Finding the pressure at which In2SeS (R3m) reaches a target minimum direct gap

The question is at which pressure the minimum direct gap of In2SeS (R3m) reaches 1.03 eV, within 0.02 eV. This can be answered with calculations using HSE06@PBE in GPAW 26.7.0. For the structures themselves, a relaxation with PBE+D3(BJ) was done first, and these calculations start from it. The set of settings is fixed at 0, 2, 4 and 6 GPa, and runs outside that set are not possible.

The first run, at 6 GPa, gives 1.39 eV.

At an end of the range, the first value was too high. There is nothing further out to try, so the search steps inward to 4 GPa, where the value is 1.21 eV.

Fitting a straight line to the last two runs gives roughly 2.0 GPa. Taking the nearest available setting, 2 GPa, the result is 1.04 eV.

That is within tolerance of the target, so the search stops here.